We have 12 crystals of space group P-62m, and we want to find one with an elastic constant C12 of 35.29 GPa, within 5.00 GPa. The elastic constant C12 is calculated with PBEsol in VASP 6.6.1, one candidate at a time. Before we begin, it helps to look at the volume per atom of each candidate. The values come from earlier calculations and are shown below.

| candidate | volume per atom (Å³) |
|---|---|
| BaNaP | 27.8 |
| TiNbSi | 15.5 |
| InPd5 | 15.3 |
| SrSb | 36.0 |
| CaLiP | 18.9 |
| NbPdSi | 14.9 |
| ScPdSi | 16.0 |
| K5AgTe3 | 42.6 |
| Zr3Al3NiCu2 | 16.0 |
| Pt5Mo | 15.0 |
| SrP | 27.5 |
| SrAs | 30.0 |

When we choose among the candidates, a pattern from earlier results helps. In crystals of space group P-62m, those with a larger volume per atom mostly have a lower elastic constant C12. The first candidate is BaNaP. Its elastic constant C12 comes out as 20.50 GPa. Too low. So the next pick has a smaller volume per atom. SrP, with 27.5 Å³, gives 34.65 GPa. This falls within the tolerance, so the search is complete after two runs, and this crystal is our answer.